## Finding a crystal with a given minimum optical phonon frequency among crystals of space group Pmm2

Which of 10 crystals of space group Pmm2 has a minimum optical phonon frequency of 59.8 cm⁻¹, within 3.0 cm⁻¹? We calculated the minimum optical phonon frequency one candidate at a time with MACE-MPA-0 in MACE 0.3.16. The table below lists the bulk modulus of each candidate, as known from earlier calculations.

```
candidate    bulk modulus (GPa)
Ti2TaAl3Co6                 176
CoNi6Pd                     201
Ni3Au3Sn2                   106
NaLaSn2O6                   145
Ti2CuPd                     135
NaAgGeO3                     56
HfTi2NbN4                   257
NbCrSiC                     215
HfNbW2C4                    334
TaBe2SbAs4                   79
```

Earlier results for crystals of space group Pmm2 show that those with a higher bulk modulus mostly have a higher minimum optical phonon frequency, which guides the choice among these candidates. Starting with NaAgGeO3, we obtain 37.6 cm⁻¹. As this falls short of the target, we moved to Ni3Au3Sn2, a crystal with a higher bulk modulus (106 GPa), which gives 22.2 cm⁻¹. The result for Ni3Au3Sn2 moved away from the target, against the rule of thumb, so the bulk modulus is clearly not all that counts. We continued the search nonetheless. Since the result is too low, we chose CoNi6Pd, whose bulk modulus is higher at 201 GPa, and obtained 122.5 cm⁻¹. Joining the last two results by a straight line suggests a bulk modulus of roughly 142 GPa. The closest remaining candidate is NaLaSn2O6, at 145 GPa, which yields 59.3 cm⁻¹. This is within the tolerance, so the crystal sought has been found after four runs.